Here 10 crystals of space group Pnma that contain oxygen are screened for a band gap of 2.88 eV, within 0.09 eV. The band gap of each candidate is computed separately with PBEsol in Quantum ESPRESSO. Each crystal structure had first been relaxed using PBE. The candidates and their known mean atomic masses are listed below.

| candidate | mean atomic mass (u) |
|---|---|
| LiTaGeO5 | 42.56 |
| PbZrO3 | 69.28 |
| SrZrO3 | 45.37 |
| VCdAgO4 | 47.89 |
| Sr2WO5 | 54.88 |
| Li2HIO | 31.56 |
| WPb2O5 | 84.78 |
| LiNbGeO5 | 31.56 |
| CaZrO3 | 35.86 |
| LaScO3 | 46.37 |

Earlier results for crystals of space group Pnma that contain oxygen show that those with a higher mean atomic mass mostly have a smaller band gap. This guides the choice of candidates.

The search starts with CaZrO3, which gives 3.94 eV.

Since the result lies above the target, a crystal with a higher mean atomic mass is taken next: Sr2WO5, at 54.88 u, which gives 2.82 eV.

Sr2WO5 meets the target of 2.88 eV with 2.82 eV. The search ends after two runs.